Sought: one of 11 crystals that contain zinc with a formation energy of -2.688 eV/atom, within 0.100 eV/atom. Candidates are calculated one at a time with MACE-MPA-0 in MACE 0.3.16.

Earlier calculations give the volume per atom for each candidate, as follows.

| candidate | structure | volume per atom (Å³) |
|---|---|---|
| Ba2ZnOsO6 | Fm-3m | 13.931 |
| HfZnO3 | R-3c | 12.063 |
| Mg5ZnO6 | C2/m | 9.725 |
| Mg3ZnSi2O8 | R-3m | 9.858 |
| ZnNi | CsCl type | 12.071 |
| ZnAl4Ni | I422 | 15.002 |
| ZnGeO2 | P3m1 | 14.892 |
| ZnPbSeS | P3m1 | 28.372 |
| MgZn2Cd2O5 | R3m | 14.095 |
| Zn6TeSe3S2 | Pm | 23.403 |
| Zn3CdTe4 | P3m1 | 31.536 |

Among crystals that contain zinc, those with a larger volume per atom have mostly had a higher formation energy in earlier results, and the search uses this.

1. First candidate: Zn3CdTe4. Its formation energy comes out as -0.483 eV/atom.
2. The value lies above the target, so ZnAl4Ni is chosen for its smaller volume per atom, 15.002 Å³. It yields -0.217 eV/atom.
3. The rule of thumb fails for ZnAl4Ni, whose result lies further from the target. The volume per atom is not the only factor. Since the result lies above the target, Mg5ZnO6 comes next, with a smaller volume per atom of 9.725 Å³. Its value is -2.601 eV/atom.

The result is within the tolerance. This crystal is the one sought, found after three runs.